At which biaxial strain in the (110) plane does the band gap of AlGa2As3 (P-4m2) come to 0.363 eV, to within 0.030 eV? This is answered here by PBEsol calculations using VASP 6.6.1. No settings other than 0, +1.5, +3 and +4.5 % are available for runs.

The first run, at 0 %, gives 0.754 eV. The first run was made at an extreme of the available settings, and the value obtained was too high. Only the settings on one side therefore remain, and +3 % is taken next. It gives 0.354 eV. The target of 0.363 eV is thus reached within the tolerance, and the search ends here. From interpolation between the runs, about +2.93 % is estimated for exactly 0.363 eV.